Strain along [001] under uniaxial stress and the transverse strain of Pb2SeS (P2_1/m)

This section asks one question. What strain along [001] under uniaxial stress gives Pb2SeS (P2_1/m) a transverse strain of -0.8 %, within 0.1 %? Runs with PBE in VASP settle it. Only the settings -2.4, -1.2, +1.2 and +2.4 % are available for runs.

First, a run at +1.2 %. It gives -0.4 %.

The value so far is too high. It is known that a crystal that is stretched in one direction usually shrinks across it. The next run therefore used +2.4 % and gave -0.8 %. This is close enough to the target of -0.8 %. The search stops here.